The task is to find a biaxial strain in the (100) plane for Sc2AlInN4 (I-4m2). At that biaxial strain in the (100) plane, the electronic permittivity should be 8.679, within 0.009. Calculations with PBEsol in Quantum ESPRESSO answer this. The settings at which a calculation may be performed are restricted to -0.8, 0, +0.8 and +1.6 %.

Start at 0 %. The result is 8.562. The value is below the target. The direction is not yet known. A second run at -0.8 % gives 8.505. A straight line through the last two runs reaches the target at about +1.64 %. The nearest available setting is +1.6 %. It gives 8.680. The target is met within the tolerance. That ends the search after three runs.

The table shows each run in turn. The first row is the first run made.

```json
[
  {"strain (%)": 0, "electronic relative permittivity": 8.562},
  {"strain (%)": -0.8, "electronic relative permittivity": 8.505},
  {"strain (%)": 1.6, "electronic relative permittivity": 8.680}
]
```